The task is to find the shear strain between [11-20] and [0001] at which the mean nearest-neighbour distance of ZrTiVN3 (P3m1) reaches 2.1053 Å, to within 0.0020 Å. Calculations with PBEsol in VASP are used to answer it. Calculations can only be run at the following settings: 0, +1.5, +3 and +4.5 %.

At +4.5 % the result is 2.0785 Å. The first result, taken at the end of the range, falls short of the target. That leaves settings on one side only, and +3 % is tried next, giving 2.0918 Å. The last two runs, joined by a straight line, point to about +1.5 %. The run at +1.5 %, the nearest available, gives 2.1050 Å. +1.5 % gives 2.1050 Å, which satisfies the target. In total, three runs were needed.